### Fermi velocity of NiSi2 (fluorite) as a function of strain along [001] under uniaxial stress

Goal: find the strain along [001] under uniaxial stress at which NiSi2 (fluorite) has a Fermi velocity of 6.526 ×10⁵ m/s, within 0.006 ×10⁵ m/s. We use PBEsol calculations in GPAW 26.7.0. Values are available at -3, -2, -1 and 0 %. Other settings have no entries.

The first run, at 0 %, gives 6.606 ×10⁵ m/s.

The first result, from an end setting, was too high. Settings on one side are all that is left. We try -2 % next. The result is 6.525 ×10⁵ m/s. The target is met within the tolerance. The search ends after two runs.